The biaxial strain in the (0001) plane at which AlN (wurtzite) has a c-axis lattice thermal conductivity at 300 K of 263.49 W/(m K) (tolerance 6.00 W/(m K)) is determined from a series of PET-OMat-S calculations with UPET. Calculations are available only at -2, -1, 0, +1 and +2 %.

Starting at 0 %, the value obtained is 251.71 W/(m K). Below target, direction unknown. A second run at +2 % gives 203.84 W/(m K). The value moved away from the target. A run at -1 %, on the opposite side, gives 282.07 W/(m K). No setting meets the tolerance. The neighbouring settings -1 % and 0 % bracket the target 263.49 W/(m K), but neither result is close enough. The closest is 0 %, with 251.71 W/(m K). Linear interpolation between the two results reaches the target at about -0.4 %.